## Biaxial strain in the (001) plane as a control on the volume per atom of TaC (rock salt)

Calculations with r2SCAN in the unnamed plane-wave code are used to determine the biaxial strain in the (001) plane at which TaC (rock salt) has a volume per atom of 11.06 Å³, to within 0.03 Å³. No settings other than -0.8, 0, +0.8 and +1.6 % were considered in the runs.

Starting at 0 %, the result is 11.11 Å³.

The current value is too high, and the physics offers a clear guide here: stretching a crystal usually gives it more volume. Following this, the search turns to -0.8 %, where the value is 10.97 Å³.

The search ends without a suitable setting. The target, 11.06 Å³, falls between the results for -0.8 % and 0 %, two adjacent settings, and neither lies within the tolerance. The nearer result is that of 0 %, at 11.11 Å³. Interpolating linearly between them suggests the target would be reached near -0.29 %.